Looking among 11 crystals with the rock-salt structure for a Grüneisen parameter of 2.18 within 0.04. Grüneisen parameter is calculated for one candidate at a time, with PET-OMAD-S in UPET 0.3.1.

The table gives the formation energy of each candidate, taken from earlier calculations.

| candidate | formation energy (eV/atom) |
|---|---|
| CaS | -2.2247 |
| ScP | -1.5531 |
| InN | 0.1473 |
| ScBi | -0.7424 |
| MgS | -1.4982 |
| BaS | -2.1112 |
| YP | -1.6871 |
| SrS | -2.2078 |
| GaN | -0.1810 |
| InTe | -0.2972 |
| PbSe | -0.5303 |

In earlier results for crystals with the rock-salt structure, the Grüneisen parameter is mostly larger when the formation energy is higher. This is used to pick candidates.

Beginning with YP, the result is 1.69. That is too low, so the next candidate has a higher formation energy: ScBi, with -0.7424 eV/atom. It gives 1.67. Against the rule of thumb, ScBi lies further from the target. Formation energy is not the whole story. Continuing. As the value fell short of the target, InN, whose formation energy is higher at 0.1473 eV/atom, was calculated next and gave 2.35. Linear estimate from the last two results: formation energy about -0.0751 eV/atom. Closest remaining is GaN, at -0.1810 eV/atom, giving 2.47. The result for GaN goes the wrong way. Formation energy does not decide everything. Search goes on. To bring the result down, PbSe was tried, having a lower formation energy of -0.5303 eV/atom. It gives 2.18. It is within tolerance, so this is the crystal sought.